At which pressure does the lattice parameter c of LaTaCd2N4 (I-4m2) come to 10.42 Å, within 0.03 Å? PBEsol calculations in VASP 6.6.1 were used to find out. Only the settings 0, 3, 6 and 12 GPa were available for runs.

The first run, at 6 GPa, gave 10.63 Å. It was known that pressure usually shortens the lattice parameters. As the current value was too high, the search moved to 12 GPa, which gave 10.40 Å. That value lay within the tolerance, and the search was closed.